At which biaxial strain in the (0001) plane does the band gap of RbLaAsCl (R3m) come to 1.738 eV, within 0.005 eV? Calculations with PBEsol, performed in VASP, are used to answer this. Only the following settings can be evaluated: -1, -0.5, 0, +0.5 and +1 %.

The search begins at 0 %, which gives 1.712 eV. This is below the target. As a single run does not show in which direction to move, a second run is made at +1 %. It gives 1.761 eV. Drawing a straight line through the two most recent results gives an estimate of about +0.53 %. At +0.5 %, the nearest setting available, the value is 1.737 eV. This is within the tolerance of the target, and the search ends.